**Search over share of Cl replaced by Br for a chosen electronic permittivity of NaCl (rock salt)**

At which share of Cl replaced by Br does the electronic permittivity of NaCl (rock salt) come to 2.743, within 0.020? The search answers this with PBEsol calculations in VASP. Calculations are available only at 0, 25, 50, 75 and 100 %.

The search starts at 0 %. The result is 2.570.

A value that is too low came from the first run. That run used a setting at the end of the range. The remaining candidates all lie on one side. 50 % comes next. The result is 2.751. The result matches the target of 2.743 within the tolerance. No further run is needed.